I ask at which pressure the lattice parameter b of Si2Ge (Cm) reaches 3.9122 Å, within 0.0040 Å, and answer this with GFN1-xTB calculations in tblite 0.8.0. The settings available to me were 0, 2, 4 and 6 GPa, and I have no results in between.

A first calculation at 0 GPa results in 3.9958 Å. At this point my result was too high. It is known that pressure usually shortens the lattice parameters, so the next setting I chose was 4 GPa, and it yielded 3.9371 Å. A straight line through the last two runs reaches the target at about 5.7 GPa. The nearest available setting is 6 GPa, which gives 3.9124 Å. This matches the target of 3.9122 Å within the tolerance, so I stopped the search after three runs.